## Tuning Mg8SeS7 (P3m1) to a wanted volume per atom by varying the strain along [0001] under uniaxial stress

To find the strain along [0001] under uniaxial stress that brings the volume per atom of Mg8SeS7 (P3m1) to 22.92 Å³ (within 0.01 Å³), I ran a series of PBEsol calculations with VASP 6.6.1. The choice is limited to -1, -0.5, 0, +0.5 and +1 %, so any answer has to be one of those.

At 0 % the result is 22.96 Å³.

At this point the result is too high. The physics helps here: stretching a crystal usually gives it more volume. So -0.5 % is the sensible next step, and it returns 22.92 Å³.

The result is within the tolerance around the target, which ends the search after two runs.